Which of 10 crystals of three elements has an effective hole mass of 2.020 mₑ, within 0.060 mₑ, was determined by calculating the effective hole mass of the candidates one by one with PW91 in VASP. Prior to these calculations, all structures were relaxed at the PBE level. Values of the band gap are available from earlier calculations for all candidates and are collected in the following table.

```json
[
  {"candidate": "La3ScO6", "structure": "R3", "band gap (eV)": 4.019},
  {"candidate": "Al3InO6", "structure": "Cm", "band gap (eV)": 3.093},
  {"candidate": "Ga2CS", "structure": "R3m", "band gap (eV)": 0.923},
  {"candidate": "YNbO4", "structure": "P2_1", "band gap (eV)": 2.888},
  {"candidate": "ZrSiO4", "structure": "Cmmm", "band gap (eV)": 1.414},
  {"candidate": "HfSiO4", "structure": "P2_1/c", "band gap (eV)": 3.058},
  {"candidate": "SrSnO2", "structure": "R3m", "band gap (eV)": 1.932},
  {"candidate": "Ag3SbS3", "structure": "R3c", "band gap (eV)": 0.949},
  {"candidate": "MgNiO2", "structure": "Fd-3m", "band gap (eV)": 1.024},
  {"candidate": "AlCuS2", "structure": "I-42d", "band gap (eV)": 1.651}
]
```

For crystals of three elements, earlier results indicate that the effective hole mass is mostly larger when the band gap is larger. This relation was applied in selecting the candidates. A value of 2.154 mₑ was obtained for the first candidate, HfSiO4. The value being above the target, the next candidate was YNbO4, which has a smaller band gap (2.888 eV). It gave 2.041 mₑ. This crystal matches the target of 2.020 mₑ within the tolerance and was accordingly taken as the result of the search.